The aim is to find which of 9 films that contain germanium has a surface energy of 1.165 J/m² to within 0.040 J/m². Candidates are taken one at a time and calculated with PBEsol in Quantum ESPRESSO.

The candidates and their mean nearest-neighbour distance, as known from earlier calculations, are these:

```
candidate        crystal structure    film  mean nearest-neighbour distance (Å)
Si2GeC(100)                  P-4m2   5.2 Å                                 2.06
PdPtSiGe(100)               Pmn2_1   3.6 Å                                 2.41
Ag2GeS3(010)                Cmc2_1  10.4 Å                                 2.28
CrAl2FeGe2(001)              P-4m2  11.5 Å                                 2.52
NbGeSb(100)                 P4/nmm   5.5 Å                                 2.72
HfTiGe2(010)                  Amm2   7.6 Å                                 2.66
TiPdGe(10-10)                P-62m   7.6 Å                                 2.53
Mg2Ge3O8(100)                 C2/m   9.7 Å                                 1.89
MnAlGe(100)                 P4/nmm   3.8 Å                                 2.50
```

In films that contain germanium, as earlier results show, the surface energy is mostly higher when the mean nearest-neighbour distance is larger. This served as our guide in the search.

Our first candidate, HfTiGe2(010), gives a surface energy of 1.801 J/m². Since the value is too high, the next choice is Ag2GeS3(010), with a smaller mean nearest-neighbour distance of 2.28 Å. Its result is 0.271 J/m². A linear estimate from the last two results gives a mean nearest-neighbour distance of about 2.50 Å. The closest remaining candidate is MnAlGe(100), at 2.50 Å. It gives 1.618 J/m². A straight-line estimate through the latest two results gives a mean nearest-neighbour distance of about 2.43 Å. Of the candidates not yet calculated, PdPtSiGe(100) lies nearest, at 2.41 Å, and yields 1.218 J/m². The search is stopped at this point. Taken together, the results and the search rule place the mean nearest-neighbour distance of the wanted crystal between 2.28 Å and 2.41 Å, with 1.165 J/m² as the aim. No untried candidate has a mean nearest-neighbour distance inside that interval. The nearest value we obtained was 1.218 J/m², for PdPtSiGe(100).